Searching crystals that contain nickel for a target mean nearest-neighbour distance

Which of 10 crystals that contain nickel has a mean nearest-neighbour distance of 2.61 Å, within 0.01 Å? We calculate the mean nearest-neighbour distance for one candidate at a time, with r2SCAN in the unnamed plane-wave code. We already know the mean atomic mass for each candidate:

```
candidate    structure  mean atomic mass (u)
AlNi2Cu         P4/mmm                    52
NiW             P4/mmm                   121
CaNi2      cubic Laves                    52
NiPt         CsCl type                   127
CoNi3Pd4           R3m                    83
GaNi7P2         I4/mmm                    54
NiSi          P6_3/mmc                    43
InNi3Sn2        P6/mmm                    88
CoNi3Si8          Pmmm                    38
NiPd2Si6        I4/mmm                    49
```

For crystals that contain nickel, earlier results link the two properties: when the mean atomic mass is higher, the mean nearest-neighbour distance is mostly larger. We choose candidates with this in mind.

First we calculate AlNi2Cu. We get 2.48 Å.

The value falls short. We choose CoNi3Pd4, whose mean atomic mass of 83 u is higher. The calculation yields 2.57 Å.

A straight line through the last two results puts the target at a mean atomic mass of about 97 u. InNi3Sn2 comes nearest among those left, with 88 u. It gives 2.61 Å.

So this crystal is the one we want. The search ends.